For MoN (P6_3/mmc), we seek the thickness of a film with (10-10) faces giving a work function of 4.21 eV, with a tolerance of 0.01 eV, from BLYP calculations carried out in SIESTA 5.4.2. Prior to these calculations, the structures were relaxed with PBEsol. Calculations are available only at 4.9, 7.4, 9.8 and 12.3 Å.

The first run, at 4.9 Å, gives 4.02 eV.

Starting from an extreme setting, the first run fell short of the target. With one side of the range excluded, 7.4 Å was chosen next and gave 4.22 eV. This result lies within the tolerance, which ends the search after two runs.